Locating a prescribed electron affinity within a set of films that contain zirconium

The search covers 10 films that contain zirconium. The target is an electron affinity of 3.33 eV with a tolerance of 0.10 eV, and each candidate is calculated singly with HSE06 in VASP. The crystal structures were relaxed beforehand with PBE. Previous calculations have determined the band gap of all candidates. The table gives these results.

| candidate | crystal structure | film | band gap (eV) |
|---|---|---|---|
| ZrTiO4(010) | P2_12_12 | 10.3 Å | 4.4 |
| ZrSiN2O(010) | Cc | 5.7 Å | 3.7 |
| Zr3Ti3Se4O8(001) | – | 8 Å, Se at the surface | 1.9 |
| ZrO2(100) | P4_2/nmc | 16.3 Å | 5.0 |
| ZrHfO4(100) | I-4m2 | 6.0 Å | 5.2 |
| SrZrO3(100) | Pnma | 11.8 Å | 5.1 |
| Zr3Ti3S4O8(001) | – | 8 Å, S at the surface | 2.5 |
| Zr2Ti2SeO7(100) | – | 8 Å, Se at the surface | 3.8 |
| Zr2Ti2SO7(100) | – | 8 Å, S at the surface | 4.2 |
| ZrSiC2(11-20) | P6_3mc | 8.3 Å | 1.7 |

Among films that contain zirconium, a larger band gap mostly goes with a smaller value of the electron affinity, according to earlier results. The search uses this relation.

ZrHfO4(100) is calculated first. The result is 2.32 eV. This result is too low. A crystal with a smaller band gap is taken next. This is Zr2Ti2SO7(100), with a band gap of 4.2 eV, and it gives 3.99 eV. The last two results define a straight line that meets the target at a band gap near 4.6 eV. The candidate ZrTiO4(010), with 4.4 eV, comes closest. The calculation gives 3.30 eV. ZrTiO4(010) meets the target with 3.30 eV. The search needed three runs.